The task was to determine the biaxial strain in the (001) plane that brings the maximum zone-centre phonon frequency without LO shift of Au2Pb (cubic Laves) to 125.8 cm⁻¹ within 0.4 cm⁻¹. I used EAM in LAMMPS for this. As it stands, we can compute results at -1.6, -0.8, 0, +0.8 and +1.6 % and at no other settings.

A first run at 0 % gave a value of 127.6 cm⁻¹.
This value is too high. As one run does not show which way to go, I tried +1.6 % next, which gave 123.7 cm⁻¹.
The last two runs, joined by a straight line, suggest about +0.74 %. At +0.8 %, the nearest setting available, the result was 125.6 cm⁻¹.
As this is within the tolerance, no further runs were needed. The search took three runs in total.